Finding a target basal-plane lattice thermal conductivity at 300 K among crystals of space group R3m

Among 12 crystals of space group R3m, which one has a basal-plane lattice thermal conductivity at 300 K of 208.87 W/(m K) (within 3.00 W/(m K))? We compute candidates singly with PET-MAD-S 1.6 in UPET 0.3.1.

We start from the Debye temperature of the candidates, which earlier calculations provide and the following table shows.

| candidate | elastic Debye temperature (K) |
|---|---|
| CuGeAsS | 320.27 |
| Al3B2As3P2 | 516.96 |
| Al2GaIn2N5 | 552.82 |
| In5SbAsP3 | 246.87 |
| In7Sb2As4P | 223.17 |
| Ga7Sb6As | 258.12 |
| Zn5Cd2Se7 | 240.94 |
| GaIn6Sb7 | 201.62 |
| B5SbAsP3 | 756.65 |
| Ga5Sb3P2 | 294.43 |
| Al5Sb3P2 | 334.80 |
| Al2GaIn2As5 | 295.01 |

For crystals of space group R3m, earlier results link a higher Debye temperature mostly to a higher basal-plane lattice thermal conductivity at 300 K. We pick candidates with this in mind.

Al2GaIn2N5 comes first. Its basal-plane lattice thermal conductivity at 300 K is 79.07 W/(m K).

Since the value is too low, we choose B5SbAsP3, with a higher Debye temperature of 756.65 K, and obtain 208.28 W/(m K).

This meets the target 208.87 W/(m K), so this crystal is the one we look for. The search ends after two runs.